This search covers 10 crystals of space group P-43m that contain sulfur. The target is a band gap of 2.1 eV, within 0.1 eV, calculated with r2SCAN in the unnamed plane-wave code for one candidate at a time. Known values of the mean atomic mass for the candidates are as follows.

\begin{tabular}{lr}
\hline
candidate & mean atomic mass (u) \\
\hline
ZnCd3S4 & 66 \\
Zn3CdS4 & 55 \\
Be4SeS3 & 26 \\
Be4S3O & 19 \\
Be4Se3S & 38 \\
Zn3BeS4 & 42 \\
Cu3AsS4 & 49 \\
Cd4SeS3 & 78 \\
TaCu3S4 & 62 \\
Mg3ZnS4 & 33 \\
\hline
\end{tabular}

Among crystals of space group P-43m that contain sulfur, a higher mean atomic mass has in earlier results mostly gone with a smaller band gap. The search makes use of this.

1. Starting with Zn3BeS4, the result is 3.4 eV.
2. The value lies above the target. The next candidate has a higher mean atomic mass: TaCu3S4, at 62 u, which gives 2.1 eV.

With 2.1 eV, TaCu3S4 meets the target of 2.1 eV. In all, two runs were made.